# The biaxial strain in the (0001) plane at which In2AsP (R3m) attains a given band gap

The task is to find the biaxial strain in the (0001) plane that brings the band gap of In2AsP (R3m) to 0.51 eV, within 0.01 eV, with r2SCAN calculations in VASP. Before these calculations, the structures were relaxed with PBEsol. Runs could be performed at -2, -1, 0, +1 and +2 % and at no other settings.

A first calculation at 0 % gives 0.56 eV. This is too high, and a single run does not show which way to go, so a second run is made at +2 %. It gives 0.37 eV. Since the target falls between the results at 0 % and +2 %, the next run is at +1 %, which gives 0.51 eV. This lies within the tolerance, and the search ends after three runs.